The task is to find the thickness of a film with (11-20) faces at which RbSrCO3F (P-6m2) has an ionisation energy of 5.39 eV, to within 0.01 eV. Each run uses r2SCAN in VASP 6.6.1. Runs can only be done at 5.3, 7.9, 10.5 and 13.2 Å. Nothing in between is available.

The first run, at 10.5 Å, gives 5.54 eV. The value is above the target. To find the direction, a second run is made at 7.9 Å, giving 5.49 eV.

The value moved toward the target without reaching it. Going further, to 5.3 Å, gives 5.39 eV. That is close enough to the target of 5.39 eV, so the search stops here after three runs.